Among 17 crystals that contain tin, which one has a band gap of 2.78 eV, within 0.10 eV? PBE calculations in VASP are run for one candidate at a time. The crystal structures come from an earlier relaxation with LDA.

For every candidate, the mean atomic mass is already known. It is listed below.

| candidate | structure | mean atomic mass (u) |
|---|---|---|
| Ag3Sn | P-6m2 | 110.6 |
| SrTiSnPbO6 | Pmm2 | 55.7 |
| Si12SnC3 | I-4m2 | 30.7 |
| Cu2SnS3 | Cc | 57.0 |
| SiGeSn2O8 | I-4 | 38.8 |
| Si2Ge3Sn | P3m1 | 65.5 |
| SnC | P6_3mc | 65.4 |
| SnSiO4 | Cmmm | 35.1 |
| NiCu2Sn | Pm | 76.1 |
| SiSnCO6 | P2 | 28.3 |
| GeSnTe2 | R3m | 111.6 |
| BaSrZrSnO6 | F-43m | 53.1 |
| SiGeSnO6 | P2 | 35.0 |
| Ge7Sn | P3m1 | 78.4 |
| AgAu2Sn | P-6m2 | 155.1 |
| Cd4SnSeS4 | I-4m2 | 77.6 |
| TiSnPb2O6 | Pmm2 | 67.7 |

For crystals that contain tin, earlier results indicate that the band gap is mostly smaller where the mean atomic mass is higher. The search uses this to decide which candidate to try.

1. The search starts with Si2Ge3Sn. The result is 0.00 eV.
2. The result is below the target. SiSnCO6 has a lower mean atomic mass (28.3 u) and is tried next. It gives 2.81 eV.

This is the one that was looked for, with the target of 2.78 eV met.